The question is which pressure gives K2TaCl6 (Fm-3m) a lattice parameter a of 9.5380 Å, to within 0.0200 Å, and it is answered by PET-OMAD-S calculations in UPET 0.3.1. Calculations are available only at 0, 0.5, 1 and 2 GPa, so the answer has to be chosen from among these settings.

At 0 GPa, the first run gives a value of 9.7854 Å. We know that pressure usually shortens the lattice parameters. With the value so far too high, this tells us to continue with 0.5 GPa, and that run yields 9.6903 Å. Drawing a straight line through the last two results, we expect the target near 1.30 GPa. We therefore run at 1 GPa, the closest available setting, and obtain 9.6149 Å. The direction was right, but the step was too small. Going on to 2 GPa yields 9.4930 Å. Although 9.5380 Å falls between the results for the neighbouring settings 1 GPa and 2 GPa, neither of them comes within the tolerance, so the search ends without a match. Of the two, 2 GPa comes closest with 9.4930 Å, and interpolating linearly between them puts the target near 1.63 GPa.